# Finding a crystal with a given ionisation energy among films with (010) faces

The target is an ionisation energy of 8.249 eV, with a tolerance of 0.100 eV, and the candidates are 11 films with (010) faces. Their ionisation energy is calculated one by one with HSEsol in VASP 6.6.1. The crystal structures were not relaxed with the method used for the properties but, in a preceding step, with PBEsol.

Earlier calculations give the band gap for each candidate, as shown in the following table.

| candidate | crystal structure | film | band gap (eV) |
|---|---|---|---|
| GaIn2As3(010) | Cc | 19.0 Å | 1.1 |
| Sn2Sb2Te5(010) | Cm | 6.2 Å | 0.8 |
| Sc2GeTe2Se2(010) | Imm2 | 8.5 Å | 1.3 |
| Sc5Al5In10P4N16(010) | – | 8 Å, P at the surface | 2.1 |
| V2CdO6(010) | C2/m | 7.1 Å | 3.6 |
| AlGa2SbAs2(010) | Imm2 | 6.2 Å | 0.5 |
| TiSiN2O(010) | Cc | 11.6 Å | 3.1 |
| Ca2BrF3(010) | – | 7 Å, Br at the surface | 6.5 |
| SiGeN2O(010) | Cm | 6.0 Å | 3.3 |
| HfO2(010) | Pca2_1 | 10.0 Å | 5.0 |
| NaAgH2F4(010) | C2/m | 7.0 Å | 4.7 |

For films with (010) faces, it is known from earlier results that the band gap and the ionisation energy mostly rise together: those with a larger band gap tend to have a higher ionisation energy. This served as a guide in choosing.

As a starting point, AlGa2SbAs2(010) is calculated, giving an ionisation energy of 5.245 eV. Since the result lies below the target, the next candidate should have a larger band gap. This is NaAgH2F4(010), with 4.7 eV, and its calculation gives 7.305 eV. The value falls short of the target, and the search therefore moves to a larger band gap. For Ca2BrF3(010), with a band gap of 6.5 eV, the result is 8.433 eV. As this is above the target, the next candidate is HfO2(010), whose band gap of 5.0 eV is smaller. Its calculation yields 8.231 eV. This crystal therefore meets the target of 8.249 eV, and no further candidates need to be examined.